# Screening crystals that contain calcium by maximum zone-centre phonon frequency without LO shift

Out of 15 crystals that contain calcium, we look for one with a maximum zone-centre phonon frequency without LO shift of 249.7 cm⁻¹, within 30.0 cm⁻¹, and compute the maximum zone-centre phonon frequency without LO shift one candidate at a time with SevenNet-0 in SevenNet 0.13.0.

Earlier calculations tell us the bulk modulus of all the candidates. Let us write them down.

```json
[
  {"candidate": "CaInAsSe", "structure": "R3m", "bulk modulus (GPa)": 34.78},
  {"candidate": "Ca2TiRuO6", "structure": "Fm-3m", "bulk modulus (GPa)": 170.48},
  {"candidate": "Ca2Al3As3", "structure": "P4mm", "bulk modulus (GPa)": 51.16},
  {"candidate": "BaCa3O", "structure": "Pm-3m", "bulk modulus (GPa)": 27.40},
  {"candidate": "Ca2TaSnO6", "structure": "P4/mmm", "bulk modulus (GPa)": 137.53},
  {"candidate": "SrCaCo8Sn4", "structure": "I422", "bulk modulus (GPa)": 81.57},
  {"candidate": "BaCaRu2O6", "structure": "P4/mmm", "bulk modulus (GPa)": 150.96},
  {"candidate": "BaCaSn2O6", "structure": "Amm2", "bulk modulus (GPa)": 130.49},
  {"candidate": "BaCaHf2O6", "structure": "Pmm2", "bulk modulus (GPa)": 145.82},
  {"candidate": "CaTi2SnO6", "structure": "Fm-3m", "bulk modulus (GPa)": 173.78},
  {"candidate": "CaHgC2O6", "structure": "R-3", "bulk modulus (GPa)": 76.18},
  {"candidate": "CaAlAsO", "structure": "P6_3mc", "bulk modulus (GPa)": 54.65},
  {"candidate": "CaTa2O6", "structure": "P4_2/mnm", "bulk modulus (GPa)": 171.66},
  {"candidate": "Ca3ZnCu2O6", "structure": "P2/m", "bulk modulus (GPa)": 114.10},
  {"candidate": "CaNb2O6", "structure": "Fm-3m", "bulk modulus (GPa)": 187.38}
]
```

If we look at earlier results for crystals that contain calcium, a higher bulk modulus mostly comes with a higher maximum zone-centre phonon frequency without LO shift. We choose the next candidate with that in mind.

We try BaCaHf2O6 first and find 749.7 cm⁻¹. That lands too high. We choose CaAlAsO, which has a lower bulk modulus of 54.65 GPa, and get 695.6 cm⁻¹. Too high. We move to a lower bulk modulus and take BaCa3O, whose bulk modulus is 27.40 GPa. It gives 182.4 cm⁻¹. If we draw a straight line through the last two points, the target sits near a bulk modulus of 30.97 GPa. The closest remaining candidate is CaInAsSe, at 34.78 GPa, and it gives 198.4 cm⁻¹. That is too low, so we pick a crystal with a higher bulk modulus: Ca2Al3As3, at 51.16 GPa, which gives 265.4 cm⁻¹. This crystal meets 249.7 cm⁻¹, and we need to look no further.